At what share of S replaced by O does the lattice parameter a of Zn2AlAgS4 (I-42m) reach 5.3281 Å, to within 0.0400 Å? This is answered with a series of PBEsol calculations in the unnamed plane-wave code. No intermediate settings are available, as runs are limited to 0, 25, 50, 75 and 100 %.

Starting at 0 % gives a value of 5.4756 Å. The first run used a setting at the end of the available range, and its result was too high. Only settings on one side therefore remain, and the next to try is 50 %, which gives 5.1861 Å. A linear estimate from the last two results puts the target at roughly 25 %, so the next run is at 25 %. It gives 5.3047 Å. This lies within the tolerance, so the search ends.

The table below lists every run described above, in the order in which it was carried out.

```
share replaced (%),a (Å)
0,5.4756
50,5.1861
25,5.3047
```